Search among 11 crystals of space group Cm for one with a band gap of 4.01 eV, with a tolerance of 0.09 eV. The band gap of each candidate is calculated in turn, with SCAN in VASP. Relaxation of the structures was done separately, with PBEsol, ahead of these runs. The mean atomic mass of each candidate is already known and is listed below.

| candidate | mean atomic mass (u) |
|---|---|
| Ta3NbSe10 | 102 |
| ScIn3B2N6 | 41 |
| Al2GaIn2P5 | 51 |
| Si5Ge2Sn3 | 64 |
| Ta3NbS10 | 68 |
| Hf2TaNb2CN4 | 79 |
| Si2GeSnC2 | 45 |
| ScAlGa2O6 | 31 |
| AlIn5As6 | 88 |
| Ta3NbO10 | 57 |
| ScGaN2 | 36 |

Among crystals of space group Cm, a higher mean atomic mass has mostly gone with a smaller band gap in earlier results, so the choice is made with that in mind.

1. Starting with AlIn5As6, the result is 0.32 eV.
2. Too low. Next is ScAlGa2O6, which has a lower mean atomic mass (31 u), giving 4.05 eV.

The search ends with ScAlGa2O6, which gives 4.05 eV, close enough to 4.01 eV.